Search over pressure for a target mean nearest-neighbour distance of LiZnAs (half-Heusler)

The question here is at which pressure the mean nearest-neighbour distance of LiZnAs (half-Heusler) comes within 0.0040 Å of 2.5461 Å. I answered it with PET-OMat-S calculations in UPET. Only the settings 0, 1.5, 3, 4.5 and 6 GPa are open to calculation here.

I started at 0 GPa, which gives 2.5825 Å. The current value is too high. From physics, pressure usually brings the atoms closer together. The next setting is therefore 3 GPa, and there the value is 2.5433 Å. This is within the tolerance, so I ended the search here.